### Screening crystals of space group Pmm2 by maximum zone-centre phonon frequency without LO shift

Suppose we need a maximum zone-centre phonon frequency without LO shift of 805.3 cm⁻¹, within 20.0 cm⁻¹, and have 17 crystals of space group Pmm2 to choose from. Using SevenNet-l3i5+D3(BJ) in SevenNet 0.13.0, we calculate the maximum zone-centre phonon frequency without LO shift of one candidate after another.

The table below lists the mean nearest-neighbour distance of every candidate, taken from earlier calculations.

```json
[
  {"candidate": "Mg2TiSnO6", "mean nearest-neighbour distance (Å)": 1.9366},
  {"candidate": "SrHf2PbO6", "mean nearest-neighbour distance (Å)": 2.1625},
  {"candidate": "BaSrZr2O6", "mean nearest-neighbour distance (Å)": 2.2333},
  {"candidate": "Ba2SrTi3O9", "mean nearest-neighbour distance (Å)": 2.0882},
  {"candidate": "Sr2HfTiO6", "mean nearest-neighbour distance (Å)": 2.1011},
  {"candidate": "MgSn3O4", "mean nearest-neighbour distance (Å)": 2.1170},
  {"candidate": "TiSnPb2O6", "mean nearest-neighbour distance (Å)": 2.0673},
  {"candidate": "Mg2HfTiO6", "mean nearest-neighbour distance (Å)": 1.9274},
  {"candidate": "GaInAsP", "mean nearest-neighbour distance (Å)": 2.4514},
  {"candidate": "ZrTiPb2O6", "mean nearest-neighbour distance (Å)": 2.0488},
  {"candidate": "MgSn5O6", "mean nearest-neighbour distance (Å)": 2.1483},
  {"candidate": "ZnSn3O4", "mean nearest-neighbour distance (Å)": 2.1219},
  {"candidate": "HfTiPb2O6", "mean nearest-neighbour distance (Å)": 2.0560},
  {"candidate": "GaInSbP", "mean nearest-neighbour distance (Å)": 2.5168},
  {"candidate": "ZnSnO2", "mean nearest-neighbour distance (Å)": 2.0732},
  {"candidate": "ZnCdTeSe", "mean nearest-neighbour distance (Å)": 2.5716},
  {"candidate": "ZrSnPb2O6", "mean nearest-neighbour distance (Å)": 2.1278}
]
```

For crystals of space group Pmm2, earlier results suggest that the maximum zone-centre phonon frequency without LO shift is mostly lower when the mean nearest-neighbour distance is larger. We let this guide the search.

The first candidate is ZnSnO2, with a maximum zone-centre phonon frequency without LO shift of 584.7 cm⁻¹.

The result is below the target, so we move to a smaller mean nearest-neighbour distance. The crystal Mg2TiSnO6, at 1.9366 Å, gives 813.5 cm⁻¹.

That is close enough to the target of 805.3 cm⁻¹, so this crystal is the answer.